## Adjusting thickness of a film with (110) faces to reach a target minimum direct gap in ZnSe (zinc blende)

This entry records a search for the thickness of a film with (110) faces at which ZnSe (zinc blende) has a minimum direct gap of 1.90 eV, to within 0.02 eV. All runs use PBE in the unnamed code. No settings other than 6.1, 10.1, 14.2 and 18.3 Å could be computed in this series.

A first calculation was made at 10.1 Å. It gave 1.72 eV. As the value is too low and the direction is not yet known, a second point was calculated at 6.1 Å. The result was 1.91 eV. The target is thus met within the tolerance, and the search concludes.